**AlGa6InN8 (Pm): matching a target volume per atom by varying the biaxial strain in the (010) plane**

The task was to set the biaxial strain in the (010) plane so that AlGa6InN8 (Pm) had a volume per atom of 11.558 Å³, within 0.020 Å³. Calculations with PBEsol in the unnamed code answered it. We could run the calculations at -1, -0.5, 0, +0.5 and +1 % and at no other settings.

The search began at 0 %, which gave 11.717 Å³. We had a value that was too high. The physics was clear: stretching a crystal usually gives it more volume. So −1 % came next. Its result was 11.566 Å³. This was within the tolerance. The search stopped.